Adjusting the pressure to reach a wanted band gap in InB5N6 (P-62m)

We want the pressure at which InB5N6 (P-62m) has a band gap of 1.80 eV. A deviation of up to 0.03 eV is acceptable. The calculations use LDA in PySCF 2.15.1. Before these calculations, all structures had been relaxed with r2SCAN+D3(BJ). Only the settings 0, 2, 4 and 6 GPa are available for the calculations.

Step 1: run at 0 GPa. The value is 2.23 eV. The first setting lies at the end of the range. Its value is too high. So the search continues on the one side that is left, with 2 GPa. This gives 1.98 eV. A linear estimate from the last two runs gives about 3.4 GPa. The nearest setting we can use is 4 GPa. There the value is 1.79 eV. The result agrees with the target 1.80 eV within the tolerance. We stop after three runs.